# Matching a wanted minimum direct gap among crystals of four elements

The task: find, among 11 crystals of four elements, a crystal whose minimum direct gap comes within 0.10 eV of 3.24 eV. The unnamed code computes one candidate after the other with r2SCAN.

The search can draw on the mean atomic mass, known for all candidates and listed below.

```json
[
  {"candidate": "AlGaInP3 (Imm2)", "mean atomic mass (u)": 50.7},
  {"candidate": "Ba3ZrTi2O9 (Cmm2)", "mean atomic mass (u)": 49.5},
  {"candidate": "AlGa2In2N5 (I-4m2)", "mean atomic mass (u)": 46.6},
  {"candidate": "HfCd2SnO6 (R3)", "mean atomic mass (u)": 61.8},
  {"candidate": "Cs2InSbBr6 (Fm-3m)", "mean atomic mass (u)": 98.2},
  {"candidate": "Ca2TiSnO6 (Pmm2)", "mean atomic mass (u)": 34.3},
  {"candidate": "SrZrAg2Te4 (Cmm2)", "mean atomic mass (u)": 113.1},
  {"candidate": "MgSc2HfO6 (R3)", "mean atomic mass (u)": 38.9},
  {"candidate": "GaInCu2O4 (P-3m1)", "mean atomic mass (u)": 47.0},
  {"candidate": "Ba2TaAsO6 (Fm-3m)", "mean atomic mass (u)": 62.7},
  {"candidate": "Na4TiP2O9 (Cmme)", "mean atomic mass (u)": 21.6}
]
```

In earlier results for crystals of four elements, candidates whose mean atomic mass is higher mostly have a minimum direct gap that is smaller. This guides which one the search tries. The first candidate is GaInCu2O4, and its minimum direct gap comes out at 1.50 eV. To raise the value, we try Na4TiP2O9, with a mean atomic mass of 21.6 u, which is lower. It returns 3.28 eV. This crystal fits the target, and the search finishes after two runs.